Calculations with PET-OMat-S+D3(BJ) in UPET 0.3.1 determine the strain along [0001] under uniaxial stress at which the volume per atom of ScCuS2 (P3m1) comes to 17.650 Å³, within 0.010 Å³. Runs can be performed at -0.8, 0, +0.8 and +1.6 % and at no other setting.

A first run at 0 % yields 17.568 Å³.

So far the value is too low, and stretching a crystal usually gives it more volume. This points to +0.8 %, which gives 17.620 Å³.

A straight line through the last two runs reaches the target at about +1.26 %. The nearest available setting, +1.6 %, gives 17.682 Å³.

Between the neighbouring settings +0.8 % and +1.6 %, the results pass the target 17.650 Å³ without either coming within the tolerance. Setting +0.8 % comes closest, with 17.620 Å³. By linear interpolation the target would be reached at about +1.19 %.